**Choosing the strain along [100] under uniaxial stress that gives Pt8Si5Ge3 (Pm) a wanted volume per atom**

The question is at which strain along [100] under uniaxial stress the volume per atom of Pt8Si5Ge3 (Pm) reaches 15.325 Å³, within 0.005 Å³. Calculations with PET-OMAD-S in UPET answer it. Runs can be carried out at -1, 0, +1 and +2 % and at no other settings.

The search starts at 0 %. The result is 15.354 Å³. The last value was too high. It is known that stretching a crystal usually gives it more volume. We therefore try −1 %. With this setting the result is 15.327 Å³. The result lies within the tolerance. The search took two runs in total.